We want to find the pressure at which Mn2PBr (R3m) has a lattice parameter c of 20.8621 Å, with a tolerance of 0.0700 Å. To do this, we run rev-vdW-DF2 calculations in VASP at several settings. Runs were not possible at arbitrary settings. We could use 0, 1.5, 3 and 6 GPa and no others.

The first run, at 3 GPa, gives 21.3425 Å.

The result so far is too high. Since pressure usually shortens the lattice parameters, the next setting should lie on the side that corrects this, so we ran 6 GPa, which gave 20.8818 Å. This result meets the target within the tolerance, so we stopped the search at this point.